The aim is to find the biaxial strain in the (100) plane at which the strain normal to the plane of Sc2Ge2O7 (C2/m) reaches 3.0 %, within 0.3 %. This is determined with PBEsol calculations in the unnamed plane-wave code. Runs are available at -3, -1.5, +1.5 and +3 % and at no intermediate or further settings.

A first run at +1.5 % results in -1.6 %. So far the result is too low. From physics, a crystal that is stretched in a plane usually gets thinner across it. Accordingly, -3 % was run next, and it gave 3.1 %.

This meets the target: at -3 %, the value is 3.1 %. An interpolation between the runs gives about -2.90 % for exactly 3.0 %.